Exercise: choosing among crystals that contain gallium by minimum direct gap

Exercise: which of 12 crystals that contain gallium has a minimum direct gap of 3.954 eV, within 0.100 eV? The minimum direct gap is calculated with PBEsol in Quantum ESPRESSO, one candidate at a time. Start from mean nearest-neighbour distance, known for each candidate from earlier calculations.

| candidate | mean nearest-neighbour distance (Å) |
|---|---|
| Ga3P2N (I-4m2) | 2.186 |
| LiGaO2 (R3m) | 1.837 |
| Sc2GaN3 (P3m1) | 2.022 |
| YScGaN3 (Cmmm) | 2.162 |
| Sc2AlGaN4 (R3m) | 2.138 |
| AlGaIn2As4 (P-4m2) | 2.512 |
| ScGaN2 (P-3m1) | 2.168 |
| LiGaW2O8 (P2/c) | 1.860 |
| AlGa2P2N (Cm) | 2.078 |
| AlGaB2N4 (Cm) | 1.666 |
| AlGaCu2O4 (Imm2) | 1.872 |
| YAlGa2As4 (Pm) | 2.483 |

Use the trend found earlier for crystals that contain gallium: a larger mean nearest-neighbour distance mostly means a smaller minimum direct gap. We start with ScGaN2: 0.939 eV. Since the value is too low, AlGaB2N4 follows, its mean nearest-neighbour distance being smaller at 1.666 Å. It yields 3.909 eV. This is the crystal sought, found after two runs.